Which of these 14 point defects in crystals that contain magnesium has a maximum gap near the Fermi level of 2.0 eV, to within 0.1 eV? To find out, we calculate the maximum gap near the Fermi level for one candidate at a time, using PBE in the unnamed plane-wave code. The following table gives one value per candidate: its distance to the site's neighbours, as found in earlier calculations.

<table>
<tr><th>candidate</th><th>crystal structure</th><th>defect</th><th>mean distance to neighbours (Å)</th></tr>
<tr><td>Mg2ZnCd4HgTe8</td><td>Imm2</td><td>6.25% Sb</td><td>2.7823</td></tr>
<tr><td>MgMnTe2</td><td>P-4m2</td><td>In-doped, cell of 32 atoms</td><td>2.9684</td></tr>
<tr><td>MgO</td><td>wurtzite</td><td>2.78% N</td><td>2.0640</td></tr>
<tr><td>Mg3TeS2</td><td>P3m1</td><td>Zn-doped, cell of 24 atoms</td><td>2.5616</td></tr>
<tr><td>Mg4ZnO5</td><td>R-3m</td><td>Cu-doped, cell of 40 atoms</td><td>2.1677</td></tr>
<tr><td>Mg2SiGeO6</td><td>R3</td><td>Ga-doped, cell of 40 atoms</td><td>1.9950</td></tr>
<tr><td>MgZn2O3</td><td>Cmc2_1</td><td>Ni-doped, cell of 24 atoms</td><td>1.9953</td></tr>
<tr><td>MgZnSe2</td><td>R3m</td><td>Al-doped, cell of 28 atoms</td><td>2.4731</td></tr>
<tr><td>MgHfSi2O7</td><td>C2</td><td>Ga-doped, cell of 33 atoms</td><td>1.8643</td></tr>
<tr><td>MgCdS2</td><td>P3m1</td><td>As-doped, cell of 36 atoms</td><td>2.6112</td></tr>
<tr><td>Mg3Cd3Se5S</td><td>P3m1</td><td>Cl-doped, cell of 48 atoms</td><td>2.8180</td></tr>
<tr><td>MgSeO4</td><td>Cmcm</td><td>V-doped, cell of 36 atoms</td><td>1.7209</td></tr>
<tr><td>Mg2Zn3SnSe3S3</td><td>P31m</td><td>As-doped, cell of 36 atoms</td><td>2.5288</td></tr>
<tr><td>Mg2Zn3O5</td><td>R-3m</td><td>La-doped, cell of 40 atoms</td><td>2.3289</td></tr>
</table>

Let us use what is already known about point defects in crystals that contain magnesium. For these crystals, earlier results show that a larger distance to the site's neighbours mostly comes with a smaller maximum gap near the Fermi level, and this helps us decide which candidate to try.

1. To begin, we calculate Mg2ZnCd4HgTe8 with 6.25% Sb and obtain a maximum gap near the Fermi level of 0.4 eV.
2. Too low, so next comes La-doped Mg2Zn3O5 with a smaller distance to the site's neighbours of 2.3289 Å, giving 1.5 eV.
3. From a straight line through the two most recent results, we aim for a distance to the site's neighbours of about 2.1228 Å. The nearest candidate left is Cu-doped Mg4ZnO5, at 2.1677 Å, and the calculation gives 1.7 eV.
4. A linear estimate from the last two results suggests a distance to the site's neighbours of about 1.9259 Å. Among the crystals still left, Ga-doped MgHfSi2O7 is nearest, at 1.8643 Å. Its result is 4.7 eV.
5. A straight line through the last two results puts the target at a distance to the site's neighbours of about 2.1374 Å. Of the candidates left, MgO with 2.78% N comes nearest, with 2.0640 Å, and it gives 2.0 eV.

This falls within the tolerance, so the search is complete after five runs, and this crystal is our answer.